The question addressed is which biaxial strain in the (001) plane gives GdC2 (I4/mmm) a strain normal to the plane of 0.42 % to within 0.04 %. The answer comes from a series of SevenNet-0 calculations in SevenNet. Calculations are limited to a fixed set of settings, namely -2.4, -1.2, +1.2 and +2.4 %.

At +2.4 %, the starting point, the result is -0.32 %. The value obtained so far is too low. Because a crystal that is stretched in a plane usually gets thinner across it, the search moves to -1.2 %, which gives 0.20 %. A linear estimate based on the last two runs gives about -2.7 %, and the run at the nearest available setting, -2.4 %, results in 0.42 %. The value is close enough to the target, and the workflow ends the search at this point.